The search looks for the strain along [100] under uniaxial stress that brings the mean nearest-neighbour distance of Si3Ge5 (Cm) to 2.401 Å within 0.001 Å, using Tersoff calculations in LAMMPS 22 Jul 2025. Only the settings 0, +1.5, +3 and +4.5 % are available for runs.

Run 1 at 0 %: 2.394 Å.

The value is too low, and stretching a crystal usually moves its atoms apart. The next setting is therefore +1.5 %, with a result of 2.401 Å.

That is close enough to 2.401 Å, and no further runs are made.